The task was to find which of 9 crystals of space group R-3 had a density of 1.62 g/cm³, within 0.20 g/cm³. The density was calculated with PBE in VASP for one candidate at a time. The mean atomic mass of each candidate was already known and is listed below.

```
candidate,mean atomic mass (u)
Be,9.01
PdPt2Se6,107.82
Hf2SnTe6,137.92
BeTe6,110.66
MoBr3,83.92
Mn,54.94
SnH,59.86
Na,22.99
Mo3Se4,86.25
```

Earlier results for crystals of space group R-3 showed that those with a higher mean atomic mass mostly had a higher density, and this guided the choice of candidates.

The calculation for the first candidate, Hf2SnTe6, gave 6.75 g/cm³.

With the result too high, we chose Mn, whose mean atomic mass of 54.94 u was lower. Its calculation gave 7.95 g/cm³.

Against expectation from the rule of thumb, the value for Mn moved away from the target, so other factors besides mean atomic mass played a part. The search was continued. Since the value was too high, the next candidate had a lower mean atomic mass. This was Be, with a mean atomic mass of 9.01 u, and it gave 1.71 g/cm³.

With this result close enough to 1.62 g/cm³, the search among the crystals was complete.